The aim is the biaxial strain in the (001) plane that brings the mean nearest-neighbour distance of AlIn2Cu3O6 (C2/m) to 1.9261 Å within 0.0010 Å. The calculations use SevenNet-0 in SevenNet. Calculations are available only at 0, +1, +2 and +3 %.

A first run at 0 % returns 1.9178 Å. The value so far is too low. Since stretching a crystal usually moves its atoms apart, the next run used +1 %, which gave 1.9265 Å. This value falls within the tolerance, and no further runs are needed.